Strain along [010] under uniaxial stress and the transverse strain of FeCoB (Cm)

We search for the strain along [010] under uniaxial stress that brings the transverse strain of FeCoB (Cm) to −0.21 % within 0.05 %, using PET-OMat-S in UPET. We can run calculations only at -1.6, -0.8, +0.8 and +1.6 %.

We start at +1.6 % and obtain −0.46 %. The current result is too low, and a crystal that is stretched in one direction usually shrinks across it. The search therefore tries −0.8 % next and obtains 0.25 %. The straight line through the two latest runs hits the target at about +0.75 %. We take +0.8 %, the nearest setting, and obtain −0.23 %. This is close enough to −0.21 % to meet the tolerance, so no further runs follow.